### Screening films that contain antimony to match a target ionisation energy

In this example we had 12 films that contain antimony and wanted to find one with an ionisation energy of 5.193 eV, within 0.050 eV. We calculated the ionisation energy with r2SCAN in the unnamed plane-wave code, one candidate at a time. As a first step, done beforehand, the crystal structures had been relaxed with PBEsol. Earlier calculations had given us the band gap for each candidate. The table below lists them.

| candidate | crystal structure | film | band gap (eV) |
|---|---|---|---|
| Ge2BiSbTe5(010) | Cm | 12.1 Å | 0.572 |
| SbPO4(010) | P2_1/m | 7.3 Å | 4.413 |
| Ga4SbAsP2(11-20) | R3m | 8.0 Å | 1.165 |
| Ga3SbAsP(11-20) | P3m1 | 8.1 Å | 1.096 |
| CdSnSb2(11-20) | R3m | 9.3 Å | 0.202 |
| Ga2SbAs(11-20) | R3m | 6.3 Å | 0.267 |
| AlGaIn2Sb4(11-20) | P3m1 | 11.2 Å | 1.128 |
| Al3SbAsP(010) | Cm | 4.1 Å | 2.106 |
| Ga3Sb2As(110) | Cmc2_1 | 12.4 Å | 1.061 |
| Al3Ga2Sb5(100) | C2 | 19.4 Å | 0.595 |
| Ga5SbAs2P2(100) | Imm2 | 8.0 Å | 0.861 |
| GeSnSb2Te5(010) | Cm | 6.1 Å | 0.620 |

Our choice was guided by earlier results for films that contain antimony. In those, a larger band gap had mostly come with a higher ionisation energy. As the first candidate we took Ga2SbAs(11-20). The result was 4.977 eV. Too low. We moved to a crystal with a larger band gap and chose Al3Ga2Sb5(100), at 0.595 eV. Its result was 4.662 eV. Against the rule of thumb, Al3Ga2Sb5(100) took us further from the target. This showed that the band gap alone did not decide the result, and the search went on. Since the value was too low, the next candidate needed a larger band gap. We took Ga4SbAsP2(11-20) (1.165 eV), which gave 5.183 eV. The value lay within the tolerance, so this crystal was the one, and the search was complete after three runs.